Si3SnO8 (Immm): finding the share of Si replaced by Hf that gives a target volume per atom

At which share of Si replaced by Hf does the volume per atom of Si3SnO8 (Immm) come to 12.7 Å³, within 0.2 Å³? We answered this with SevenNet-l3i5 calculations in SevenNet 0.13.0. Only 0, 33.3, 66.7 and 100 % are available as settings for the runs.

Starting at 66.7 %, we obtain 11.5 Å³.

The value falls short of the target. A second run at 100 % gives 12.7 Å³.

This is within the tolerance, and the search ends.